The ionisation energy across films that contain germanium: a search for a set value

Among 10 films that contain germanium, one with an ionisation energy of 5.805 eV to within 0.100 eV is sought. Candidates are calculated one after another, using PBEsol in VASP 6.6.1.

The mean nearest-neighbour distance of each candidate is known from earlier calculations and is listed below.

```
candidate         crystal structure                     film  mean nearest-neighbour distance (Å)
Ge3Sn2Te5(11-20)                  –  10 Å, Sn at the surface                                 2.83
Cu2GeSe3(010)                    Cc                   11.8 Å                                 2.36
Ge2SnN4(010)                 P2_1/m                    6.4 Å                                 1.82
GeO2(001)                    rutile                   11.6 Å                                 1.84
TiGeO4(001)                 P-42_1m                   17.6 Å                                 1.87
CdGeAsP(11-20)                  R3m                    8.2 Å                                 2.36
CaGeN2(110)                   I-42d                    7.7 Å                                 1.95
Ge2BiSbTe5(010)                  Cm                    6.1 Å                                 2.76
BaGeO3(001)              P2_12_12_1                   19.3 Å                                 1.92
In2Ge2O7(110)                  C2/m                    5.2 Å                                 1.83
```

Earlier results show that for films that contain germanium the ionisation energy is mostly lower when the mean nearest-neighbour distance is larger. The choice of candidates follows this trend. The first candidate is CaGeN2(110), with a calculated ionisation energy of 4.582 eV. The result is too low. The next candidate therefore has a smaller mean nearest-neighbour distance: Ge2SnN4(010), at 1.82 Å, which gives 6.026 eV. From the last two results, a linear estimate locates the target at a mean nearest-neighbour distance of about 1.84 Å. GeO2(001), at 1.84 Å, is the closest candidate left and gives 6.932 eV. Against the rule of thumb, GeO2(001) lies further from the target than the previous candidate. The mean nearest-neighbour distance is therefore not the only factor, and the search goes on. As the result lies above the target, BaGeO3(001) is chosen next for its larger mean nearest-neighbour distance of 1.92 Å. It yields 5.310 eV. Joining the two latest results by a straight line gives a mean nearest-neighbour distance of roughly 1.90 Å for the target. Among those left, TiGeO4(001), with 1.87 Å, lies nearest. Its result is 5.757 eV. With this result the target of 5.805 eV is met within the tolerance, and the search among the crystals ends here.